### HfFe2 (P6_3/mmc): adjusting the pressure to obtain a set volume per atom

Using PBE in VASP 6.6.1, we searched for the pressure at which the volume per atom of HfFe2 (P6_3/mmc) came to 13.360 Å³, within 0.050 Å³. For this question, the available settings were 0, 5, 10 and 15 GPa, and each run used one of these values.

The search began at 0 GPa, with a result of 14.122 Å³.

At this point the value was too high. From physics, pressure lowers the volume per atom. Following this, 5 GPa was run next and gave 13.708 Å³.

From a straight line through the two most recent runs, the target lay at about 9.2 GPa. The next run was made at 10 GPa, the nearest available setting, and gave 13.346 Å³.

This was within the tolerance of the target, so the search ended.